At what pressure does the density of HfNbNi2 (P4/mmm) reach 11.150 g/cm³, to within 0.020 g/cm³? We answer this with calculations using PBEsol in Quantum ESPRESSO. Calculations are possible at 0, 3, 6 and 9 GPa, but not at any setting in between.

The first calculation is made at 0 GPa and gives 10.975 g/cm³. The value so far is too low. Since pressure raises the density, the next setting should be 3 GPa, which gives 11.144 g/cm³. The target of 11.150 g/cm³ is met within the tolerance, and the search ends here.